Among 10 crystals of space group P6_3/mmc, the search is for one with a volume per atom of 17.1 Å³ within 1.0 Å³, using PBE calculations in VASP, one candidate at a time. Known in advance, the mean atomic mass of the candidates is shown below.

```
candidate  mean atomic mass (u)
Sn3C                         92
Ta3F                        140
Lu                          175
LiCuCl3                      35
BiTe                        168
Mg2Zn3O                      43
Si4C                         25
Rb                           85
ScAl3                        31
Ti2TeS                       64
```

Guiding the choice is a trend seen in earlier results for crystals of space group P6_3/mmc, where a higher mean atomic mass mostly goes with a larger volume per atom.

For Sn3C, the first candidate, the volume per atom comes out as 24.2 Å³. Too high. Next comes Rb, whose mean atomic mass is lower, at 85 u, and its result is 91.5 Å³. Against the rule of thumb, Rb takes the result further from the target. The mean atomic mass alone does not decide, and the search goes on. With the result too high, ScAl3 is chosen for its lower mean atomic mass of 31 u. It yields 17.4 Å³. This crystal is the one the search was looking for, found after three runs.